The strain along [001] under uniaxial stress needed for a chosen volume per atom in NbMoO5 (Amm2)

For NbMoO5 (Amm2), which strain along [001] under uniaxial stress brings the volume per atom to 14.158 Å³, within 0.007 Å³? We calculate it with SevenNet-0, using SevenNet 0.13.0. The settings we can actually compute are -1.5, -1, -0.5 and 0 %, and no others.

We start at 0 % and get 14.208 Å³.

The current value is too high, and stretching a crystal usually gives it more volume. So the next run uses −1 %. The result is 14.137 Å³.

A straight line through the last two runs reaches the target at about −0.70 %. The nearest available setting is −0.5 %, and it gives 14.173 Å³.

The target 14.158 Å³ falls between the results for −1 % and −0.5 %, which sit next to each other in the list of settings. Both miss the tolerance. The best we can do is −0.5 %, with 14.173 Å³. Interpolating linearly, the target would be hit at about −0.71 %.

The table below lists every run described above, in the order they were made.

```json
[
  {"strain (%)": 0, "volume per atom (Å³)": 14.208},
  {"strain (%)": -1, "volume per atom (Å³)": 14.137},
  {"strain (%)": -0.5, "volume per atom (Å³)": 14.173}
]
```